At which pressure does the minimum direct gap of AlB3N4 (Imm2) come to 2.65 eV, within 0.01 eV? The question is addressed by calculations with PBE+D3(BJ), carried out in the unnamed code. Runs can be carried out at 0, 1.5, 3 and 4.5 GPa, and at no other settings.

For the first run, at 3 GPa, the value obtained is 2.58 eV. A second run at 4.5 GPa serves to find the direction, as the first value is too low. This run yields 2.53 eV.

A straight line through the last two runs reaches the target at about 0.9 GPa. The nearest available setting is 1.5 GPa, which gives 2.65 eV. That value is acceptable, and the search is complete.